Matching a target mean nearest-neighbour distance in La3YO6 (Pm) by varying the share of La replaced by Lu

We want to find the share of La replaced by Lu at which La3YO6 (Pm) has a mean nearest-neighbour distance of 2.314 Å, allowing a tolerance of 0.007 Å. The calculations use LDA in VASP 6.6.1. The calculations are restricted to the following settings: 0, 33.3, 66.7 and 100 %.

We begin at 33.3 %, which yields 2.229 Å.

This is too low, and a single run does not show which way to go. A second run at 0 % gives 2.314 Å.

The result is close enough to the target of 2.314 Å, and the search stops after two runs.